**Selecting a crystal by formation energy from a set of crystals of space group P4/mmm that contain ruthenium**

Using HSE06 calculations in the unnamed code, one crystal at a time, we look among 14 crystals of space group P4/mmm that contain ruthenium for a formation energy of −0.444 eV/atom, within 0.030 eV/atom.

For each candidate, the volume per atom has been calculated before, and we gather these values in the table below.

| candidate | volume per atom (Å³) |
|---|---|
| Ti3Ru2W | 14.78 |
| Al6Cu3PtRu2 | 13.42 |
| Al3Co2Ru | 11.88 |
| AlRu3Mo2 | 13.93 |
| Al4Ni3Ru | 12.12 |
| Ga2Ru | 16.67 |
| Al3Rh2Ru | 13.08 |
| NbRuMo2 | 15.41 |
| Ru4SiGe | 14.80 |
| Ti2CuRu | 14.31 |
| In2Ru | 20.90 |
| Ta2AlRu3 | 14.77 |
| Ti5Ru3 | 14.80 |
| Al3Ni2Ru | 12.29 |

Among crystals of space group P4/mmm that contain ruthenium, earlier results show that a larger volume per atom mostly goes with a higher formation energy. This trend helps us decide which candidate to try next.

1. We start with Al3Co2Ru, for which the calculation gives −0.584 eV/atom.
2. The value lies below the target, so the next candidate should have a larger volume per atom. We take Al3Rh2Ru, with 13.08 Å³, and obtain −1.238 eV/atom.
3. The result for Al3Rh2Ru moved away from the target, against the rule of thumb, so the volume per atom is not all that counts. We continue the search. We are below the target and therefore move to a larger volume per atom. For NbRuMo2, at 15.41 Å³, we find 0.047 eV/atom.
4. From a linear estimate through the last two results, the target should lie at a volume per atom near 14.52 Å³. Of the candidates still open, Ti2CuRu at 14.31 Å³ is nearest. It gives −0.452 eV/atom.

The result meets the condition, so this is the crystal sought, found after four runs.